Aim of this series: the biaxial strain in the (0001) plane giving HfSe2 (CdI2 type) a volume per atom of 24.8 Å³ within 0.1 Å³, found from runs with PBE+D3(BJ) in VASP 6.6.1. Settings available for the runs: -3, -1.5, 0, +1.5 and +3 %. Nothing in between could be run.

A first calculation at −1.5 % gave 23.6 Å³. Since the value was too low and stretching a crystal usually gives it more volume, the setting was moved to +1.5 %. That run gave 24.8 Å³. Target reached at +1.5 % with 24.8 Å³, after two runs.